## Screening films with (001) faces for a chosen electron affinity

We are looking for an electron affinity of 4.22 eV, within 0.10 eV, among 14 films with (001) faces. The electron affinity is calculated for one crystal at a time, with HSE06 in VASP. Before these calculations, the crystal structures had been relaxed with LDA.

From earlier calculations we already know the band gap of every candidate:

```
candidate      crystal structure                     film  band gap (eV)
Sn2Pb3S5(001)                  –  15 Å, Sn at the surface           0.95
SiO2(001)               P4_12_12                    5.2 Å           5.04
TiO2(001)               I4_1/amd                   14.2 Å           2.82
Ba2SnO4(001)                   –  13 Å, Ba at the surface           3.69
PbS(001)               rock salt                    8.8 Å           1.43
MgO(001)                       –    8 Å, O at the surface           4.96
BaSrSnO4(001)                  –  13 Å, Sr at the surface           4.23
CdS(001)               rock salt                   16.2 Å           1.18
RbAgF2(001)                    –  11 Å, Ag at the surface           3.73
Cd2Pb3S5(001)                  –  15 Å, Cd at the surface           0.16
AgTcO4(001)               I4_1/a                   11.1 Å           2.16
RbKF2(001)                     –   11 Å, K at the surface           6.79
Sc2AlN3(001)                Cmcm                    8.7 Å           1.80
BaSnPbO4(001)                  –  13 Å, Pb at the surface           3.54
```

Among films with (001) faces, a larger band gap has mostly gone with a smaller electron affinity in earlier results, which tells us where to look.

Starting with AgTcO4(001), we get 5.63 eV. Since the result exceeds the target, the next candidate has a larger band gap. This is RbAgF2(001) (3.73 eV), which gives 3.98 eV. Using a linear estimate through the last two points, we aim for a band gap of about 3.50 eV. That leads us to BaSnPbO4(001), with 3.54 eV, and the result is 2.38 eV. Contrary to what we expected, BaSnPbO4(001) is further from the target. Clearly, more than the band gap matters. Since the result is too low, TiO2(001) comes next. Its band gap of 2.82 eV is smaller. The calculation gives 4.26 eV. That matches the target of 4.22 eV, so the search ends with this crystal.